## Searching crystals of space group P4/mmm that contain oxygen for a wanted band gap

Here it is shown how one of 9 crystals of space group P4/mmm that contain oxygen can be found with a band gap within 0.1 eV of 3.9 eV. Each calculation is made with r2SCAN in VASP 6.6.1 and covers a single candidate.

Earlier calculations have provided the formation energy of all candidates. They are collected in the following table.

| candidate | formation energy (eV/atom) |
|---|---|
| BaYFe2O5 | -2.5596 |
| KYNb2O6 | -2.9184 |
| Ba3ZrSn2O9 | -2.8903 |
| ZrRuPb2O6 | -1.9147 |
| SrCaZr2O6 | -3.5250 |
| TaHO2 | -1.9803 |
| Ba4Ti5PbO15 | -3.2717 |
| Ca6SiSnO2 | -1.7257 |
| Lu2MgTiO6 | -3.2010 |

Earlier results for crystals of space group P4/mmm that contain oxygen show that those with a higher formation energy mostly have a smaller band gap. This is used to guide the choice of the next candidate. The calculation is first made for Ba3ZrSn2O9, giving 2.2 eV. This result is too low, so a crystal with a lower formation energy is chosen next: SrCaZr2O6, whose formation energy is -3.5250 eV/atom. It gives 3.9 eV. This crystal is therefore the one that was looked for, and the search is complete.